The question is which pressure brings the lattice parameter c of BaSrTi2O6 (P4/mmm) to 3.9403 Å, within 0.0020 Å. Each run uses PBE in VASP. The search is limited to runs at 0, 1.5, 3 and 6 GPa.

The first run, at 0 GPa, gives 3.9836 Å.

Because pressure usually shortens the lattice parameters, a value that is too high points to 3 GPa. That setting gives 3.9604 Å.

On a straight line through the last two points, the target lies at about 5.6 GPa. A run at the nearest setting, 6 GPa, gives 3.9390 Å.

That is close enough to 3.9403 Å, within tolerance, so no further run is made.

The table below lists each run in the order it was made.

| pressure (GPa) | c (Å) |
|---|---|
| 0 | 3.9836 |
| 3 | 3.9604 |
| 6 | 3.9390 |